**Which of the crystals that contain antimony has the minimum direct gap we want**

The question is which of 12 crystals that contain antimony has a minimum direct gap of 2.18 eV, within 0.10 eV. I calculated the minimum direct gap for one candidate at a time, with LDA (VWN) in FLEUR. I took structures that had already been relaxed with r2SCAN. The candidates and their known mean atomic mass:

```
candidate              mean atomic mass (u)
Ba2LuSbO6 (Fm-3m)                     66.74
TaFeSb (half-Heusler)                119.52
InAlSb2 (P3m1)                        96.33
VFeSb (half-Heusler)                  76.18
BSbO4 (I4_1/amd)                      32.76
BiSbO3 (R-3)                          75.75
La2BeSb2Se (P-6m2)                   101.55
Ba2YSbO6 (Fm-3m)                      58.13
Tl3SbBr6 (Fm-3m)                     121.43
Cs3SbBr6 (Fm-3m)                      99.99
La2BeSb2Te (P-6m2)                   109.66
NaSbF6 (R-3)                          32.34
```

The choice was guided by earlier results for crystals that contain antimony. In those, a higher mean atomic mass mostly came with a smaller minimum direct gap.

The search began with Ba2LuSbO6. That gives 3.50 eV.

Too high, so I picked InAlSb2, whose mean atomic mass is higher at 96.33 u. Its result is 0.17 eV.

Joining the last two results with a straight line, the target falls at a mean atomic mass of about 78.47 u. Of the remaining crystals, VFeSb is closest, at 76.18 u. It gives 0.92 eV.

The value is too low. Next came BiSbO3, with a lower mean atomic mass of 75.75 u. That gives 2.43 eV.

I stopped the search after four runs without a match. We were aiming for 2.18 eV. The results and the search rule put the wanted mean atomic mass between 75.75 u and 76.18 u. No candidate left untried has a mean atomic mass in that window. The closest was BiSbO3, with 2.43 eV.